At what biaxial strain in the (0001) plane does the mean nearest-neighbour distance of LiNbO3 (R3c) come to 1.9374 Å, within a tolerance of 0.0010 Å? This is settled by calculations at the PBE level in VASP. Calculations are, however, available only at -1.5, -0.75, 0, +0.75 and +1.5 %, so the answer must be drawn from these settings alone.

At 0 %, the calculation yields 1.9244 Å. It is known that stretching a crystal usually moves its atoms apart. As the result obtained so far is too low, the search moves accordingly to +1.5 %, where the value is 1.9368 Å. The result lies within the tolerance, so no further runs are needed.